The task was to find which of 14 crystals of space group P2/m had a volume per atom of 25.05 Å³, within 0.60 Å³. The volume per atom was calculated with r2SCAN+rVV10 in VASP for one candidate at a time. The mean atomic mass of each candidate was already known and is listed in the following table.

```
candidate   mean atomic mass (u)
ZrHfS4                     66.33
TlCu7O4                    59.43
PtWSe4                    115.80
TiPtS4                     61.86
Sb4Te3Se3                 110.68
ReSnSe4                   103.47
VPtS4                      62.38
ZrCrSe4                    76.52
HfSnSe2S2                  86.54
PdMoSe4                    86.38
YSc2AlN4                   32.73
HfPt2SnTe8                142.35
CaGa2C2                    40.71
NbAlBi2Cl2                101.46
```

Among crystals of space group P2/m, a higher mean atomic mass had mostly come with a larger volume per atom in earlier results, so this trend was followed when picking candidates.

1. The first calculation was for ZrCrSe4, and the result was 22.85 Å³.
2. Since the result was below the target, I moved to a higher mean atomic mass and took HfSnSe2S2 (86.54 u). This gave 24.40 Å³.
3. The value was too low. The next candidate therefore had a higher mean atomic mass: NbAlBi2Cl2, with 101.46 u, which gave 25.23 Å³.

This identified the crystal that had been sought, so no more candidates were checked.